Finding a target band gap among crystals of space group R-3 that contain oxygen

The aim is to find, among 8 crystals of space group R-3 that contain oxygen, one with a band gap of 3.86 eV, within 0.08 eV. Candidates are calculated one by one with WC in SIESTA 5.4.2.

Earlier calculations give the formation energy of each candidate:

```
candidate  formation energy (eV/atom)
ScAlO3                        -3.4065
TiZnO3                        -2.5884
ZnSiO3                        -2.3888
Na2TaNbO6                     -2.7256
HfZnO3                        -2.7564
BaSnB2O6                      -2.4417
TaNbAg2O6                     -2.0476
LiNbO3                        -2.6843
```

For crystals of space group R-3 that contain oxygen, previous results link a higher formation energy to a smaller band gap in most cases, which informs the next choice. Run 1 is ScAlO3. Its band gap is 4.50 eV. The value is above the target, so HfZnO3 comes next. Its formation energy, -2.7564 eV/atom, is higher, and its result is 4.05 eV. The straight line through the last two results reaches the target at a formation energy of about -2.4819 eV/atom, and BaSnB2O6 (-2.4417 eV/atom) is closest among those left. It gives 3.53 eV. A linear estimate from the last two results gives a formation energy of about -2.6414 eV/atom. The closest remaining candidate is LiNbO3 (-2.6843 eV/atom), which yields 3.84 eV. This is the crystal that was looked for, after four runs.